Protocol: selecting one of the crystals of three elements by its minimum direct gap

I want to find, among 9 crystals of three elements, one with a minimum direct gap of 4.2 eV, within 0.1 eV. I compute the candidates one after another with r2SCAN in VASP. Before these calculations, I had relaxed the crystal structures with PBEsol. Known beforehand is the mean atomic mass of each candidate, as listed here:

| candidate | mean atomic mass (u) |
|---|---|
| Al2GaN3 (P3m1) | 27.62 |
| WGe3O8 (C2) | 44.14 |
| In2CdSe4 (I-4) | 93.99 |
| Y3AlO6 (R3) | 38.97 |
| LaScO3 (cubic perovskite) | 46.37 |
| AlGa2N3 (Cm) | 34.74 |
| Ti2SiO6 (C2) | 24.42 |
| Rb2NiF6 (Fm-3m) | 38.18 |
| TaNb3N4 (C2) | 64.46 |

For crystals of three elements, earlier results show the mean atomic mass and the minimum direct gap mostly moving in opposite directions: a higher mean atomic mass, a smaller minimum direct gap. I choose the candidates with this in mind.

I start with LaScO3. Its minimum direct gap comes out as 3.3 eV.

Since the result falls short of the target, I choose AlGa2N3, with a lower mean atomic mass of 34.74 u. It yields 3.1 eV.

For AlGa2N3, the value went the wrong way, contrary to the rule of thumb, so the mean atomic mass does not decide everything. I go on. With the result below the target, I go to a lower mean atomic mass and calculate Ti2SiO6 (24.42 u). It gives 4.2 eV.

With this crystal the target is met, and I end the search after three runs.